Goal: a band gap of 0.40 eV (within 0.01 eV) for Sb2Te2Se (single layer), reached by changing the strain along a shortest lattice vector under uniaxial stress. Calculations were done with LDA in FLEUR MaX-R8.1. Structure relaxation had been done in advance, with PBE. Only the settings 0, +1, +2 and +3 % were available for the runs.

A first run was made at 0 % and gave 0.57 eV. After the first run at the end of the range gave too high a value, the only settings left were on one side of it. We ran +1 % next. The result was 0.55 eV. Still short of the target, though moving the right way. We went on to +3 %, which gave 0.39 eV. This was within the tolerance, so the search ended after three runs. Interpolating between the runs put the exact value of 0.40 eV at about +2.88 %.

The runs described above are collected in the following table, in the order they were made.

| strain (%) | band gap (eV) |
|---|---|
| 0 | 0.57 |
| 1 | 0.55 |
| 3 | 0.39 |